This section seeks the strain along [010] under uniaxial stress for which FeCoNiPt (Pmmm) attains a volume per atom of 11.950 Å³, allowing a deviation of 0.004 Å³. The volume per atom is calculated with PBEsol using GPAW. Runs were possible at -1.5, -0.75, 0, +0.75 and +1.5 % only, and the discussion below is confined to these settings.

The first calculation, at -0.75 %, gives 11.970 Å³.

At -1.5 %, the calculation gives 11.950 Å³. This setting was selected because the preceding value was too high and because stretching a crystal usually gives it more volume.

As this value is within the tolerance of the target, the search is concluded, having required two runs in total.